We want the volume per atom of TaWMoP3 (Amm2) to come to 15.683 Å³, give or take 0.090 Å³, by changing the share of P replaced by As. Each run is a calculation with PBE in CP2K. Only the following settings are available for runs: 0, 33.3, 66.7, 83.3 and 100 %.

A first calculation at 100 % yields 16.880 Å³.

The result at the extreme setting exceeds the target, which leaves settings on a single side. Of these, 83.3 % is the next to run, and it returns 16.568 Å³.

Drawing a straight line through the last two results, we expect the target near 36 %. We run at 33.3 %, the closest setting available, and obtain 15.627 Å³.

Since this is within the tolerance, the search is finished after three runs.